To find the biaxial strain in the (001) plane giving Ca2In (Pnma) a volume per atom of 32.916 Å³ (tolerance 0.070 Å³), a series of PET-MAD-S 1.6 calculations was run in UPET 0.3.1. Only the settings -1, 0, +1 and +2 % can be run.

Run 1 at 0 % gives 32.008 Å³. Given that the present value is too low and that stretching a crystal usually gives it more volume, the appropriate next setting is +2 %. It gives 32.927 Å³. This is within the tolerance, and the search ends.